At which biaxial strain in the (0001) plane does the mean nearest-neighbour distance of Ti3NiS6 (R-3) reach 2.3681 Å, within 0.0010 Å? Calculations with AM05 in SIESTA are used to answer this question. Calculations are available only at the following settings: -0.8, 0, +0.8 and +1.6 %.

A first calculation at 0 % yields 2.3612 Å.
It is well established that stretching a crystal usually moves its atoms apart. As the current result was too low, the setting +1.6 % was the sensible next choice, and it returned 2.3745 Å.
A straight line through the last two runs reaches the target at about +0.83 %. The nearest available setting is +0.8 %, which gives 2.3679 Å.
The result falls within the tolerance, which concludes the search.

The runs described above are gathered here in a single table, arranged in the order of their execution.

| strain (%) | mean nearest-neighbour distance (Å) |
|---|---|
| 0 | 2.3612 |
| 1.6 | 2.3745 |
| 0.8 | 2.3679 |